Thickness of a film with (11-20) faces as a handle on the electron affinity of Al2GaN3 (P3m1)

Task: find the thickness of a film with (11-20) faces at which the electron affinity of Al2GaN3 (P3m1) reaches 3.49 eV, within 0.02 eV. Each trial is a PBEsol calculation in Quantum ESPRESSO 7.5. For this exercise, the available settings are limited to 4.7, 6.2, 7.8 and 9.4 Å.

Starting at 6.2 Å, the result is 3.62 eV. With the result above the target and only one run done, the direction is unclear. A run at 7.8 Å gives 3.57 eV. The last step went the right way but not far enough, so the next run is at 9.4 Å. It gives 3.50 eV. That is close enough to 3.49 eV to lie within the tolerance, so the search stops after three runs.